# Crystals of space group Pmc2_1 that contain oxygen: search for a prescribed density

Calculations with PET-MAD-S 1.6 in UPET 0.3.1 are carried out on 9 crystals of space group Pmc2_1 that contain oxygen, one at a time, to find one with a density of 5.82 g/cm³, within 0.07 g/cm³.

The following table lists the candidates and their known mean atomic mass.

| candidate | mean atomic mass (u) |
|---|---|
| ZnAlNO | 30.6 |
| MgZn3O4 | 35.6 |
| Zn2SO | 44.7 |
| ZnInNO | 52.6 |
| SrTaNO2 | 62.9 |
| ZnGaNO | 41.3 |
| TaNbO5 | 50.6 |
| TaSbO5 | 54.7 |
| MgZnO2 | 30.4 |

Earlier results for crystals of space group Pmc2_1 that contain oxygen show that those with a higher mean atomic mass mostly have a higher density. This relation is used to guide the choice of candidates.

1. TaNbO5 is taken as the first candidate. The calculated density is 4.69 g/cm³.
2. Being below the target, this result points to a crystal with a higher mean atomic mass. SrTaNO2, whose mean atomic mass is 62.9 u, gives 7.87 g/cm³.
3. Fitting a straight line to the last two points gives a mean atomic mass of roughly 55.0 u for the target. Among the candidates left, TaSbO5, with 54.7 u, is closest. Its result is 5.87 g/cm³.

This crystal meets the criterion, and no further candidates need to be examined.